I looked for the strain along [0001] under uniaxial stress that brings the Fermi velocity of CoPt (R-3m) to 3.84 ×10⁵ m/s, within 0.02 ×10⁵ m/s, using PBEsol in GPAW. The calculations can only be done at -4.5, -3, -1.5 and 0 %. Any answer has to come from that set.

At 0 %, the first calculation comes out at 4.04 ×10⁵ m/s. Since the first run used an extreme setting and its value was too high, the search can only move one way from there. The next run, with -3 %, gave 3.83 ×10⁵ m/s. Good enough, as it's inside the tolerance, and the search ends there.